This search uses PET-OMAD-S in UPET 0.3.1 to find the share of Cl replaced by Br at which KCl (rock salt) reaches a Debye temperature of 182 K within 3 K. The available settings are 0, 25, 50, 75 and 100 %. Any answer therefore has to be one of these values.

To start, we try 100 %, which gives 169 K. With the starting setting at one extreme and its result too low, the remaining options all lay in one direction. Following that direction, 75 % was run next and gave 182 K. This meets the target within the tolerance, and the search stops here. All together, two runs were made.